Which of 14 films with (010) faces has an ionisation energy of 5.036 eV, within 0.100 eV? To answer this, the ionisation energy is calculated candidate by candidate at the PBE level using GPAW 26.7.0. The table below gives the mean nearest-neighbour distance of each candidate, taken from previous calculations.

| candidate | crystal structure | film | mean nearest-neighbour distance (Å) |
|---|---|---|---|
| ZnAs(010) | Pbca | 7.3 Å | 2.46 |
| TiVO4(010) | Cmmm | 6.6 Å | 1.85 |
| NaAlO2(010) | Pna2_1 | 10.6 Å | 1.89 |
| Cd2SnO4(010) | Pbam | 15.2 Å | 2.13 |
| AlGaInAs3(010) | Imm2 | 10.4 Å | 2.51 |
| Al3AsP2(010) | Imm2 | 11.8 Å | 2.38 |
| YTaO4(010) | P2/c | 11.1 Å | 1.97 |
| ZrHfSe4(010) | P2_1/m | 5.9 Å | 2.60 |
| HfSnO4(010) | Cmmm | 13.8 Å | 2.04 |
| ZrHfO4(010) | Cmmm | 6.9 Å | 2.00 |
| AlAgTeSe(010) | Cc | 8.8 Å | 2.54 |
| MgSiP2(010) | Pna2_1 | 4.0 Å | 2.24 |
| NaInI2(010) | – | 12 Å, Na at the surface | 3.20 |
| CsRbLu2Se4(010) | C2/m | 6.3 Å | 2.94 |

In the case of films with (010) faces, earlier work shows that a larger mean nearest-neighbour distance is largely associated with a lower ionisation energy, and the search is steered accordingly.

The search starts with AlAgTeSe(010), yielding 5.378 eV. The result is above the target, so CsRbLu2Se4(010), with a larger mean nearest-neighbour distance of 2.94 Å, is calculated next and gives 3.906 eV. From a linear estimate through the last two points, the target should lie at a mean nearest-neighbour distance of approximately 2.63 Å. We therefore calculate ZrHfSe4(010) (2.60 Å), the nearest remaining candidate, obtaining 5.013 eV. Agreement with 5.036 eV is achieved within the tolerance, identifying this crystal as the one sought.